Among 12 crystals that contain oxygen, we look for one whose mean nearest-neighbour distance is 1.4069 Å, allowing 0.0200 Å. Each candidate's mean nearest-neighbour distance is calculated in turn using PBE+U in SIESTA 5.4.2.

For each candidate, the mean atomic mass is known in advance, as the following table shows.

```
candidate   structure  mean atomic mass (u)
SnSiO4          F-43m                    35
Ti2SiSnO8       I-4m2                    31
Ba2TiSnO6        P4mm                    54
Hf2TiPb3O9       P3m1                    78
TaVP2O10           Cm                    32
TaNb2VO10          Pm                    41
WMoO6            P4mm                    47
SiCO4           F-43m                    17
GeSnO3           Amm2                    48
SiO2           P3_121                    20
TiGeO3           Amm2                    34
ZrSi3O8          P3m1                    25
```

Within crystals that contain oxygen, those with a higher mean atomic mass have in earlier results mostly shown a larger mean nearest-neighbour distance, so the mean atomic mass serves as a guide when choosing among the candidates. WMoO6 is calculated first, and its mean nearest-neighbour distance is 1.8289 Å. That is too high, so the next candidate should have a lower mean atomic mass: SiO2, with 20 u, which gives 1.6388 Å. The result is too high, so we pick SiCO4, which has a lower mean atomic mass of 17 u. Its calculation gives 1.4191 Å. We have therefore found the crystal in question and can stop here.